**Tuning the minimum direct gap of ScNbPb2O6 (Amm2) through the biaxial strain in the (100) plane**

For ScNbPb2O6 (Amm2), the biaxial strain in the (100) plane is varied until the minimum direct gap reaches 2.84 eV within 0.01 eV. Each run is a PBE calculation in VASP. No values are stored for settings other than -4.5, -3, -1.5 and 0 %.

The first run, at 0 %, gives 2.86 eV.

A first run at the edge of the range gave a value that was too high. Because settings remain on one side only, −3 % is tried next. It gives 2.77 eV.

The target lies between the results at −3 % and 0 %, so the next run is at −1.5 %, between the two. It gives 2.84 eV.

Since this lies within the tolerance of the target, no further runs are needed.